This search goes through 12 crystals of four elements to find a band gap of 3.4 eV within 0.2 eV. The calculations use r2SCAN in VASP 6.6.1, one candidate at a time. Structure relaxation had been done separately with PBE.

The candidates and their known mean atomic masses are listed below.

| candidate | mean atomic mass (u) |
|---|---|
| ZrTi2Zn2Sn2 (Fmmm) | 79.3 |
| Ta5NbC2N4 (Cm) | 89.8 |
| Cs2LiFeF6 (P-3m1) | 44.3 |
| Sc2ZrPbO6 (Pmn2_1) | 48.4 |
| LuYAl2O6 (P-3m1) | 41.4 |
| ScNbGe2O6 (Amm2) | 37.9 |
| Zn2HgSn3P6 (P-4m2) | 72.8 |
| Pd2Pt2Si3Ge (Pm) | 95.0 |
| La2ScAl3O9 (Cmmm) | 36.5 |
| BaCaTi2O6 (P4/mmm) | 36.9 |
| BaSr2P2O8 (R-3m) | 38.7 |
| Ti2Nb2Co5Ni (P4/mmm) | 63.5 |

Among crystals of four elements, a higher mean atomic mass mostly goes with a smaller band gap. This is known from earlier results. We use it to choose the next candidate.

Starting with ZrTi2Zn2Sn2, the result is 0.0 eV. This result is too low, so the next candidate should have a lower mean atomic mass. It is LuYAl2O6, with a mean atomic mass of 41.4 u, and gives 4.3 eV. From a straight line through the last two results, the target lies at a mean atomic mass of about 49.3 u. The next candidate is Sc2ZrPbO6, with 48.4 u. Its result is 3.5 eV. The crystal therefore meets the target. No further candidates were examined.